We now ask at which pressure the band gap of MnGeO3 (R-3) reaches 2.209 eV, to within 0.010 eV, and we answer this with calculations using r2SCAN in VASP 6.6.1. In answering this, we are restricted to the settings at which a run can be made, namely 0, 5, 10, 15 and 20 GPa.

Our first run is made at 0 GPa and returns 2.005 eV.
A value that is too low at an end of the range tells us which way to go, since settings exist on one side only. The next step is 5 GPa, and this run gives 2.071 eV.
By a linear estimate from the last two runs, the target should lie at about 15.5 GPa. The run at 15 GPa, the nearest setting available, gives 2.203 eV.
The result therefore lies close enough to the target of 2.209 eV, and we stop after three runs.